Setting the pressure so that Y2InCu3O6 (C2/m) has the required minimum direct gap

Problem: at which pressure does the minimum direct gap of Y2InCu3O6 (C2/m) reach 2.33 eV, to within 0.02 eV? This is answered by calculations with r2SCAN in the unnamed code. The runs are restricted to 0, 4, 8 and 12 GPa, and no other settings are available.

At 0 GPa the result is 2.18 eV. Since the first run was already at an end of the range and came out too low, all remaining settings lie on one side. 8 GPa is next and gives 2.37 eV. With the target between the values at 0 GPa and 8 GPa, we take 4 GPa and find 2.28 eV. Between the neighbouring settings 4 GPa and 8 GPa the result passes 2.33 eV, but neither comes within the tolerance. The best available is 8 GPa, giving 2.37 eV. Drawing a straight line between the two results, the target would be reached at about 6.2 GPa.